To find the biaxial strain in the (0001) plane giving Hf5CN4 (R-3m) a mean nearest-neighbour distance of 2.260 Å (tolerance 0.002 Å), a series of MACE-MPA-0 calculations was run in MACE 0.3.16. Permitted settings for the runs: -1.5, 0, +1.5 and +3 %.

Run 1 at 0 % gives 2.264 Å. Stretching a crystal usually moves its atoms apart, and the value so far is too high. The next run accordingly uses -1.5 % and yields 2.253 Å. Settings -1.5 % and 0 % are adjacent among those available, and the target of 2.260 Å lies between their results. Neither result is within the tolerance. The closest is that of 0 %, at 2.264 Å. Linear interpolation between the two results reaches 2.260 Å at about -0.5 %.